## Finding the pressure that gives CdCuSn2O4 (P4mm) a chosen mean nearest-neighbour distance

Target: a mean nearest-neighbour distance of 2.1594 Å for CdCuSn2O4 (P4mm), within 0.0007 Å. The setting to vary is the pressure. All runs use optB88-vdW in SIESTA. Settings are fixed in advance. They are 0, 1, 2 and 3 GPa, and runs are possible at these only.

The first run is at 0 GPa. It gives 2.1697 Å. So far the result is too high. Since pressure usually brings the atoms closer together, the search moves to 2 GPa. That run gives 2.1608 Å. The last step went the right way. It did not go far enough. The next run is at 3 GPa. It gives 2.1571 Å. The target, 2.1594 Å, sits between two neighbouring settings. These are 2 GPa and 3 GPa. Each result is outside the tolerance. 2 GPa gives the nearer value, 2.1608 Å. Interpolating between them gives roughly 2.4 GPa.